### Screening of crystals of three elements for a target minimum direct gap

From 11 crystals of three elements, a crystal with a minimum direct gap of 1.077 eV, within 0.100 eV, was sought. Each candidate was calculated individually with MVS in VASP 6.6.1. Prior to these calculations, the structures were relaxed with r2SCAN.

Known values of the mean atomic mass for all candidates were as follows.

```
candidate     structure  mean atomic mass (u)
Si3Ge4Sn            R3m                  61.7
CdGeN2            I-42d                  53.3
Mg2SeS             R-3m                  39.9
NbRhGe     half-Heusler                  89.5
AlInO3              R3c                  38.0
GaAuS2            I-42d                  82.7
SrBi2O6           P-31m                  66.8
NbRhPb     half-Heusler                 134.3
CdGeP2            I-42d                  61.7
HfSnO4             Cmmm                  60.2
LiZnSb     half-Heusler                  64.7
```

Among crystals of three elements, earlier results showed that the minimum direct gap was mostly smaller where the mean atomic mass was higher, and candidates were chosen accordingly. The search began with CdGeP2, which gave 1.891 eV. As the last result was too high, the search moved to a higher mean atomic mass and took GaAuS2 (82.7 u), giving 1.117 eV. This matched the target of 1.077 eV within the tolerance, so this crystal was the one being looked for.